# A step-by-step screen of crystals that contain gallium for a wanted lattice thermal conductivity at 300 K

In this example we have 16 crystals that contain gallium and want to find one whose lattice thermal conductivity at 300 K is 135.20 W/(m K), within 5.00 W/(m K). The lattice thermal conductivity at 300 K is calculated for one candidate at a time, using PET-OMat-S+D3(BJ) in UPET. For each candidate the mean atomic mass is known in advance, as the following table shows.

```
candidate           mean atomic mass (u)
Al2GaAsP2 (I-4m2)                   43.4
Al2GaN3 (I-4m2)                     27.6
GaAs (zinc blende)                  72.3
Ga3As2P (I-4m2)                     65.0
AlGa2P2N (Cm)                       40.4
GaIn3N4 (P6_3mc)                    58.8
Ga2BiAs (P-4m2)                    105.8
Ga3InAs4 (P-43m)                    78.0
GaAlN2 (R3m)                        31.2
ScGaIn2N4 (R3m)                     50.0
GaInN2 (Pmc2_1)                     53.1
Al5GaAs6 (P3m1)                     54.5
Al2GaP2N (I-4m2)                    33.3
Ga5InSb6 (P3m1)                     99.5
Al5GaN6 (P3m1)                      24.1
GaP (wurtzite)                      50.3
```

Earlier work on crystals that contain gallium shows a trend that helps here, since a higher mean atomic mass tends to come with a lower lattice thermal conductivity at 300 K. Following this trend, we can pick the next candidate more sensibly.

1. The first candidate is Al2GaAsP2, and the calculation gives a lattice thermal conductivity at 300 K of 41.87 W/(m K).
2. That falls short of the target, so we move to a lower mean atomic mass and calculate Al5GaN6 (24.1 u). The result is 133.33 W/(m K).

Since this result falls within the tolerance, we have found the crystal that matches 135.20 W/(m K), after two runs.